The question here is which biaxial strain in the (111) plane gives C (diamond) a density of 3.467 g/cm³, within 0.020 g/cm³, and we settled it with PBEsol calculations in Quantum ESPRESSO. The available runs are restricted to -2.4, -1.2, 0, +1.2 and +2.4 %, and intermediate settings were not computed.

The search began at -1.2 %, where the value is 3.626 g/cm³.

Given that stretching a crystal usually lowers its density, a value that is too high points toward +1.2 %, and the run there gave 3.465 g/cm³. This lies within the tolerance around the target of 3.467 g/cm³, so the search ends after two runs.